**Selecting a crystal by formation energy among crystals that contain potassium**

SevenNet-0 calculations in SevenNet 0.13.0 are run one candidate at a time to find which of 14 crystals that contain potassium has a formation energy of -1.2553 eV/atom, within 0.0900 eV/atom. The table below lists the volume per atom of each candidate, taken from earlier calculations.

| candidate | structure | volume per atom (Å³) |
|---|---|---|
| K2SiF6 | Fm-3m | 15.70 |
| K2La2Si3CO12 | Pm | 16.06 |
| KVCuN2 | P-4m2 | 15.25 |
| K5NaS3 | P-62m | 33.92 |
| KNbO3 | cubic perovskite | 13.36 |
| K2Al2TeSO2 | Pmm2 | 22.82 |
| K2ZnCdF6 | P4/mmm | 16.12 |
| KAg3Se2 | C2/m | 25.08 |
| K3Bi | Fm-3m | 41.81 |
| K2Au2I3Cl3 | Fmm2 | 37.08 |
| Rb3K3Ag2O2 | P-4m2 | 33.22 |
| KYCu2O4 | Amm2 | 13.81 |
| KGaSO | Pmm2 | 21.22 |
| K3TaNb2O9 | P4mm | 13.48 |

For crystals that contain potassium, earlier results indicate that the formation energy is mostly higher where the volume per atom is larger, which informs the choice of candidate.

The search begins with K2ZnCdF6, which gives -2.4706 eV/atom. Too low. Next comes KAg3Se2, whose volume per atom is larger at 25.08 Å³, and it gives -0.4303 eV/atom. Drawing a straight line through the last two results points to a volume per atom of about 21.46 Å³. KGaSO, with 21.22 Å³, is nearest among those left and gives -1.2473 eV/atom. That value lies within the tolerance, and the search among crystals ends here after three runs.